Finding the biaxial strain in the (100) plane that gives IrSnO4 (Cmmm) a chosen volume per atom

This section finds the biaxial strain in the (100) plane at which IrSnO4 (Cmmm) has a volume per atom of 12.498 Å³, within 0.030 Å³. The runs use PBE in VASP. The calculations cover only the settings 0, +1, +2 and +3 %.

The first setting is 0 %. It gives 11.907 Å³. So far the value is too low. It is known that stretching a crystal usually gives it more volume. The search therefore moves to +1 %, which gives 12.104 Å³. A straight line through the last two runs reaches the target at about +3.0 %. The nearest setting available is +3 %. It gives 12.505 Å³. That is within the tolerance, so no further run is needed.

For reference, the runs are listed below in the order in which they were made.

| strain (%) | volume per atom (Å³) |
|---|---|
| 0 | 11.907 |
| 1 | 12.104 |
| 3 | 12.505 |